## Selecting from crystals of three elements a crystal of given density

Which of 10 crystals of three elements attains a density of 7.87 g/cm³, within a tolerance of 0.10 g/cm³? Candidates are calculated in turn, at the TPSS level in VASP 6.6.1.

The table below gives the mean atomic mass of each candidate, which is known in advance.

```
candidate  structure  mean atomic mass (u)
GeSiC2          Pmm2                 31.18
ZnCd3S4        P-43m                 66.36
Cs2HfCl6       Fm-3m                 73.00
SiPbAs2        I-42d                 96.28
Pb2SeS3         Fmm2                 98.26
ScInN2        Pmc2_1                 46.95
Al2SbAs          R3m                 62.66
InPdSn2        P-3m1                114.66
SiSnAs2        I-42d                 74.16
KSbS2           R-3m                 56.24
```

In earlier results for crystals of three elements, the mean atomic masses and densities have mostly risen together, a higher mean atomic mass usually meaning a higher density. The selection follows this pattern.

Starting with KSbS2, one obtains a density of 3.52 g/cm³.

To raise the result, a candidate with a higher mean atomic mass is needed, and InPdSn2 (114.66 u) is calculated next, giving 7.86 g/cm³.

The result agrees with the target of 7.87 g/cm³ to within the tolerance, so this crystal is the one required.